Using VASP with rVV10, we search for the strain along [100] under uniaxial stress giving Ga2InP3 (I-4m2) a band gap of 0.98 eV, within 0.01 eV. All crystal structures used here come from an earlier relaxation with r2SCAN. Any run has to use one of -3.6, -2.4, -1.2 and 0 %.

We start at 0 % and obtain 1.01 eV.
Starting from an extreme setting left just one direction open once the first value proved too high. Next in line is -2.4 %, which yields 0.94 eV.
Drawing a straight line through the last two points puts the target near -1.0 %. We run the closest available setting, -1.2 %, and get 0.98 eV.
That is close enough to the target of 0.98 eV, and the search stops here.